# Finding a crystal with a chosen effective electron mass among crystals of space group P-3m1

The aim is to find which of 10 crystals of space group P-3m1 has an effective electron mass of 0.65 mₑ, to within 0.02 mₑ. The effective electron mass is calculated with r2SCAN+rVV10 in VASP, one candidate at a time.

Previous calculations give the minimum direct gap for each of the candidates. These values are set out in the table that follows.

| candidate | minimum direct gap (eV) |
|---|---|
| K2Al2Sb2O7 | 3.9 |
| Rb2Al2Sb2O7 | 4.0 |
| Sc4GeTe7 | 1.2 |
| Sc2Ge2O5 | 1.1 |
| Y2Ge2Te5 | 1.0 |
| In2Ge2S5 | 0.9 |
| Y2Ge2O5 | 1.0 |
| Cs2Al2Sb2O7 | 4.0 |
| GeAs4Te6S | 0.4 |
| LaScAl2O6 | 4.2 |

Previous work on crystals of space group P-3m1 shows that a larger minimum direct gap usually goes with a larger effective electron mass. Within crystals of space group P-3m1, this serves as a guide when choosing which candidate to calculate. For GeAs4Te6S, the first candidate, the effective electron mass comes out at 0.19 mₑ. That falls short, so the next candidate is Sc4GeTe7, with a larger minimum direct gap of 1.2 eV. The calculation gives 0.66 mₑ. The calculation for Sc4GeTe7 gives 0.66 mₑ, which lies within the tolerance. The search ends here, after two runs.